**Finding the biaxial strain in the (0001) plane that gives ZnSiN2 (R3m) a specified strain normal to the plane**

At which biaxial strain in the (0001) plane does the strain normal to the plane of ZnSiN2 (R3m) come to 0.605 %, within 0.060 %? Calculations with vdW-DF, carried out in SIESTA, are used to answer this. Calculations can be carried out only at the following settings: -1.5, -0.75, +0.75 and +1.5 %.

The search begins at -0.75 %, where the result is 0.341 %. With the value too low, the choice of the next setting follows from physics: a crystal that is stretched in a plane usually gets thinner across it. The run at -1.5 % gives 0.644 %. The result agrees with the target of 0.605 % within the tolerance, so the search is complete after two runs. An interpolation between the runs places the exact value of 0.605 % at about -1.403 %.